Using PBE in VASP, we looked for the strain along [100] under uniaxial stress at which the density of ZrHfN2 (C2/m) comes to 10.30 g/cm³, allowing a deviation of 0.01 g/cm³. Calculations are available only at 0, +1, +2 and +3 %, so the answer is limited to these settings.

The first run, at 0 %, gives 10.39 g/cm³. The value so far is too high, and since stretching a crystal usually lowers its density, the next run moved to +1 %, which gave 10.34 g/cm³.

A linear estimate from the last two runs points to about +1.8 %. We used +2 %, as near to this as possible, and found 10.30 g/cm³. The result falls within the tolerance, so no further runs are needed. In total the search took three runs.

The table below lists all runs described above, in the order in which they were made.

```
strain (%)  density (g/cm³)
0                     10.39
1                     10.34
2                     10.30
```